The question was which of these 14 crystals of space group F-43m reaches a transverse speed of sound of 2.834 km/s, give or take 0.090 km/s. I worked through them one by one with PET-OMat-S in UPET 0.3.1. The table below gives the mean atomic mass of each candidate, known before the search.

```json
[
  {"candidate": "MgTiTlAg", "mean atomic mass (u)": 96.1},
  {"candidate": "SrNiWPbO6", "mean atomic mass (u)": 63.3},
  {"candidate": "MgZrTlAg", "mean atomic mass (u)": 106.9},
  {"candidate": "AlGaFe4O8", "mean atomic mass (u)": 32.0},
  {"candidate": "Sc4MnZnSe8", "mean atomic mass (u)": 66.6},
  {"candidate": "KNdMgHg", "mean atomic mass (u)": 102.1},
  {"candidate": "MnFeCoSn", "mean atomic mass (u)": 72.1},
  {"candidate": "CdAu5", "mean atomic mass (u)": 182.9},
  {"candidate": "Fe2CoGe", "mean atomic mass (u)": 60.8},
  {"candidate": "SiGe5N8", "mean atomic mass (u)": 35.9},
  {"candidate": "TaReW2", "mean atomic mass (u)": 183.7},
  {"candidate": "MgHfTlAg", "mean atomic mass (u)": 128.8},
  {"candidate": "KNbCdWO6", "mean atomic mass (u)": 52.4},
  {"candidate": "ZrPd5", "mean atomic mass (u)": 103.9}
]
```

From what we already know about crystals of space group F-43m, a lower transverse speed of sound usually comes with a higher mean atomic mass. That guided the next pick. The first crystal I calculated was TaReW2, which gave 2.699 km/s. Too low. Next I took CdAu5, whose mean atomic mass is lower (182.9 u), and got 1.066 km/s. The result for CdAu5 moved away from the target, against the rule of thumb, so the mean atomic mass clearly isn't all that counts. I carried on with the search. As the last result was too low, the search moved to a lower mean atomic mass and took MgZrTlAg (106.9 u), giving 1.567 km/s. As the last result was too low, the search moved to a lower mean atomic mass and took KNbCdWO6 (52.4 u), giving 3.199 km/s. Following a straight line through the last two results, the target lies at a mean atomic mass of about 64.6 u. The nearest crystal left is SrNiWPbO6 (63.3 u), and its result was 2.804 km/s. That makes this the crystal I was after, matching 2.834 km/s closely enough.